We seek the strain along [010] under uniaxial stress for which the calculated uniaxial stress of ZrTiO4 (Cm) equals -1.48 GPa within 0.30 GPa. All runs use PBEsol in VASP 6.6.1. For this question, the available settings are -1.6, -0.8, +0.8 and +1.6 % only.

We begin at -1.6 %, which yields -2.89 GPa. Result so far: too low. Physical basis for the next step: more stretching needs more tensile stress. Next setting: -0.8 %, giving -1.45 GPa. The result lies within the tolerance of the target value, and the search stops after two runs. If the runs are interpolated, the setting that gives exactly -1.48 GPa is about -0.817 %.